Y2O3 (P-3m1) and its minimum direct gap: a scan of biaxial strain in the (0001) plane

The minimum direct gap of Y2O3 (P-3m1) is calculated at several values of biaxial strain in the (0001) plane with PBEsol in SIESTA 5.4.2, until it reaches 4.42 eV to within 0.01 eV. The settings open to calculation are limited to 0, +0.8, +1.6 and +2.4 %.

A first run at 0 % yields 4.53 eV. With the first result too high at an end of the range, only one side of the settings was left to try. Setting +1.6 % came next and yielded 4.50 eV.

The change was in the right direction but insufficient. At +2.4 %, further along, the result is 4.41 eV. That is close enough to the target of 4.42 eV, and the search stops after three runs. By interpolation, a value of exactly 4.42 eV corresponds to about +2.311 %.